A target elastic constant C13 among crystals of space group P3m1 that contain molybdenum

Among 13 crystals of space group P3m1 that contain molybdenum, the aim is to find a crystal with an elastic constant C13 of 100 GPa, within 5 GPa. Each candidate is calculated in turn, using PET-OMat-S in UPET 0.3.1.

As a starting point, the workflow draws on earlier calculations of the formation energy, listed here for every candidate.

```
candidate	formation energy (eV/atom)
ZrTiMoN3	-1.2324
W3Mo5N8	-0.4168
PdPt2Mo3Si3	-0.0013
ZrHfMo4N6	-0.7421
ZrNb2Mo3N6	-0.6975
HfMoN2	-0.8945
VMoAs2	-0.3232
ZrMo2CN2	-0.5356
Nb2Fe8WMo	-0.0648
V4MoAs4C	-0.3028
CoNiMo	0.1987
Pt2IrMo3Si3	-0.1539
HfNb3Mo2C3	-0.4177
```

The choice is guided by earlier results for crystals of space group P3m1 that contain molybdenum, where the elastic constant C13 is mostly lower when the formation energy is higher.

The first candidate is ZrNb2Mo3N6, whose elastic constant C13 comes out as 176 GPa.

Since the result lies above the target, a crystal with a higher formation energy is taken next: Pt2IrMo3Si3, at -0.1539 eV/atom, which gives 144 GPa.

This is too high, so the next candidate should have a higher formation energy. The choice is PdPt2Mo3Si3, whose formation energy is -0.0013 eV/atom, and it gives 123 GPa.

A straight line through the last two results puts the target at a formation energy of about 0.1658 eV/atom. Of the remaining candidates, CoNiMo comes closest with 0.1987 eV/atom, and it gives 103 GPa.

This crystal is therefore the one the search was looking for, and the search ends after four runs.